## Finding the pressure that gives NiPdPt2Si4 (Pm) the wanted density

This entry tracks the search for the pressure that brings the density of NiPdPt2Si4 (Pm) to 9.949 g/cm³, within 0.020 g/cm³, using PET-MAD-S 1.6 calculations in UPET. Runs exist for 0, 2, 4 and 8 GPa and for no other settings.

A first calculation at 0 GPa comes out at 9.718 g/cm³. So far the result is too low. We know that pressure raises the density, so the search moves to 4 GPa. That run gives 9.947 g/cm³. It is within the tolerance, so the search is done after two runs.